The task is to find which of 8 crystals of space group I4mm has a formation energy of -0.8246 eV/atom, within 0.0900 eV/atom. The formation energy is calculated for one candidate at a time with PBE in VASP.

The table below lists the mean nearest-neighbour distance of the candidates, taken from previous calculations.

```json
[
  {"candidate": "Ba3SrTa2In2O12", "mean nearest-neighbour distance (Å)": 2.193},
  {"candidate": "VMoS5", "mean nearest-neighbour distance (Å)": 2.214},
  {"candidate": "VMoO5", "mean nearest-neighbour distance (Å)": 1.822},
  {"candidate": "ZrTiGe2O6", "mean nearest-neighbour distance (Å)": 1.961},
  {"candidate": "Al3NiRu", "mean nearest-neighbour distance (Å)": 2.533},
  {"candidate": "Zn5Sn7", "mean nearest-neighbour distance (Å)": 2.783},
  {"candidate": "VMoSe5", "mean nearest-neighbour distance (Å)": 2.343},
  {"candidate": "CuSnO2", "mean nearest-neighbour distance (Å)": 2.068}
]
```

The choice is guided by a trend seen in earlier results for crystals of space group I4mm: where the mean nearest-neighbour distance is larger, the formation energy is mostly higher as well.

For Al3NiRu, the first candidate, the calculation gave -0.6110 eV/atom. The result exceeds the target. The next candidate is therefore VMoSe5, whose mean nearest-neighbour distance is smaller at 2.343 Å. Its result was -0.0598 eV/atom. For VMoSe5, the result moved in the wrong direction. This shows that the mean nearest-neighbour distance is not all that matters. The search continues with the remaining candidates. As the value is too high, the search moved to a smaller mean nearest-neighbour distance, choosing CuSnO2 (2.068 Å). The calculation gave -0.8872 eV/atom. The result matches the target of -0.8246 eV/atom, so this is the crystal that was looked for. The search took three runs.